Choosing the biaxial strain in the (010) plane for a set maximum zone-centre phonon frequency without LO shift in MgAl2O4 (Imma)

This search looks for the biaxial strain in the (010) plane that gives MgAl2O4 (Imma) a maximum zone-centre phonon frequency without LO shift of 724 cm⁻¹ ± 2 cm⁻¹. The runs are made with PET-OMat-S in UPET. The available settings are limited to -1.2, 0, +1.2 and +2.4 %.

The first run, at 0 %, gives 738 cm⁻¹.

The result is too high, and one run cannot show the direction. So the next run is at +1.2 %, which gives 724 cm⁻¹. The result is close enough to the target. No further runs are needed.